Selection among crystals of space group C2/m by density of states near the Fermi level

This memo records a search among 9 crystals of space group C2/m for a density of states near the Fermi level of 0.248 states/eV per atom within 0.050 states/eV per atom, calculating one candidate at a time with PBEsol+SOC in VASP. Before these calculations, all structures had been relaxed with PBEsol. Each candidate's mean atomic mass is available in advance, as listed:

```
candidate,mean atomic mass (u)
FeCo3Si2,48.1
SiGeSn,73.1
CeCO,56.0
Cr2CoSe4,68.4
Nb2Co7,66.5
Fe3Ni,56.6
InCo2,77.6
Co4Ni,58.9
InCu2,80.6
```

Guide for crystals of space group C2/m: a higher mean atomic mass mostly means a lower density of states near the Fermi level, according to earlier results.

1. The first candidate is InCo2, with a density of states near the Fermi level of 1.086 states/eV per atom.
2. The last value is too high. Moving to a higher mean atomic mass, the next candidate is InCu2, with 80.6 u. It gives 0.250 states/eV per atom.

This crystal is the one sought. The search is complete.